Target: a mean nearest-neighbour distance of 1.786 Å (tolerance 0.002 Å) for Si3Ge2SnN8 (Pm), adjusted through the biaxial strain in the (010) plane. Method: r2SCAN, the unnamed code. The computed settings are restricted to -2.4, -1.2, 0, +1.2 and +2.4 %.

The search starts at -2.4 %, with a result of 1.763 Å. Because stretching a crystal usually moves its atoms apart and the present value is too low, setting 0 % was taken next. It gave 1.777 Å. The last two results, connected by a straight line, meet the target at about +1.5 %. At +1.2 %, the closest available setting, the result is 1.786 Å. With this result inside the tolerance, the search is complete. It required three runs.